Of 10 crystals that contain cerium, the one whose formation energy equals -2.7107 eV/atom to within 0.1000 eV/atom is to be identified. Calculations are done singly, with PBE using GPAW. The candidates and their mean nearest-neighbour distance, as obtained in earlier calculations, are as follows.

```
candidate   structure  mean nearest-neighbour distance (Å)
LaCeCu2Sn2      P-3m1                                2.866
LaCeH6           R-3m                                2.353
CeO2         fluorite                                2.369
CeNi2SiGe        I4mm                                2.491
CeO2         I4_1/amd                                2.250
CeLuSn6        P4/mmm                                3.301
Ce2Zn17          R-3m                                2.647
LaCeZn17          R3m                                2.653
Ce2ZrO6         P-3m1                                2.263
Ce2AlFeO6      P4/mmm                                2.045
```

Among crystals that contain cerium, a larger mean nearest-neighbour distance has in earlier results mostly gone with a higher formation energy, and the selection is made accordingly.

The search began with LaCeH6. Its formation energy came out as -0.5124 eV/atom. As the value is too high, the search moved to a smaller mean nearest-neighbour distance, choosing Ce2AlFeO6 (2.045 Å). The calculation gave -2.6544 eV/atom. The result matches the target of -2.7107 eV/atom, so this is the crystal that was looked for. The search took two runs.